Among 9 gallium-doped crystals that contain sulfur, I want one whose maximum gap near the Fermi level is 0.45 eV, within 0.03 eV. I run PBE+D3(BJ) in VASP, one candidate after another. Earlier calculations give the distance to the site's neighbours of each candidate:

```
candidate  crystal structure                      defect  mean distance to neighbours (Å)
ZrS2               CdI2 type  Ga-doped, cell of 27 atoms                           2.4985
In4Se3S                 P3m1  Ga-doped, cell of 32 atoms                           2.5358
PtSnSeS3                  Pm  Ga-doped, cell of 24 atoms                           2.5058
SnS2               CdI2 type  Ga-doped, cell of 27 atoms                           2.5015
Mo2SeS3                  R3m  Ga-doped, cell of 24 atoms                           2.4544
PtSnS4                  P2/m  Ga-doped, cell of 24 atoms                           2.4839
Al4Se3S                  R3m  Ga-doped, cell of 32 atoms                           2.4854
Sn3Se2S4               P-3m1  Ga-doped, cell of 36 atoms                           2.5185
Li2AlInS4                I-4  Ga-doped, cell of 32 atoms                           2.2969
```

Previous results for gallium-doped crystals that contain sulfur link distance to the site's neighbours and maximum gap near the Fermi level. Those with a larger distance to the site's neighbours mostly have a smaller maximum gap near the Fermi level, and I choose on that basis.

Starting with Ga-doped SnS2: 1.04 eV. That is above the target. Next is Ga-doped In4Se3S, with a larger distance to the site's neighbours of 2.5358 Å. Result: 0.38 eV. Linear estimate: the target lies near a distance to the site's neighbours of 2.5322 Å. The closest remaining candidate is Ga-doped Sn3Se2S4 (2.5185 Å), which gives 0.67 eV. I found no match. From the results so far and the rule behind the search, the crystal I want should have a distance to the site's neighbours between 2.5185 Å and 2.5358 Å, but none of the untried candidates falls in that range. The closest was Ga-doped In4Se3S, at 0.38 eV.